The target is a maximum zone-centre phonon frequency without LO shift of 248.84 cm⁻¹ for GaInSe2 (R3m), with a tolerance of 1.00 cm⁻¹. We vary the pressure and compute each setting with rVV10 in the unnamed plane-wave code. Runs are possible only at 0, 2, 4 and 6 GPa, and the search therefore stays within this set.

At 6 GPa, the first calculation yields 276.67 cm⁻¹. With the first setting at the edge of the range and its value too high, the search has only one direction to go. It proceeds to 2 GPa, which gives 258.71 cm⁻¹. A linear estimate from the last two runs places the target near −0.2 GPa. We run at 0 GPa, the closest setting available, and obtain 248.71 cm⁻¹. That meets the tolerance, so no further run is needed.